Calculations with PBEsol in the unnamed plane-wave code are used to find which of 11 crystals that contain gallium has a phonon-limited resistivity at 300 K of 95.95 μΩ cm. Candidates are taken one by one, and a deviation of up to 2.00 μΩ cm is accepted. The table below gives the Drude plasma energy of every candidate, taken from earlier calculations.

| candidate | structure | Drude plasma energy (eV) |
|---|---|---|
| GaTe | rock salt | 7.80 |
| SrGa2Pt3 | P6/mmm | 5.62 |
| GaInP2 | R-3m | 7.03 |
| Ga2Pt | antifluorite | 8.26 |
| GaCuAg | P3m1 | 8.42 |
| Ti2Ga | P6_3/mmc | 3.64 |
| SrAl2Ga2 | P-3m1 | 4.88 |
| Sc3GaO | Pm-3m | 3.69 |
| SrGa4 | I4/mmm | 4.71 |
| Y3GaO | Pm-3m | 4.06 |
| YTiGa | P4/nmm | 2.63 |

In crystals that contain gallium, as earlier results show, the phonon-limited resistivity at 300 K mostly falls as the Drude plasma energy rises: a higher Drude plasma energy goes with a lower phonon-limited resistivity at 300 K. This guides the search.

The first candidate is Ti2Ga. Its phonon-limited resistivity at 300 K comes out as 60.62 μΩ cm. That is too low, so the next candidate has a lower Drude plasma energy: YTiGa, with 2.63 eV. It gives 94.94 μΩ cm. This crystal meets the target, which ends the search after two runs.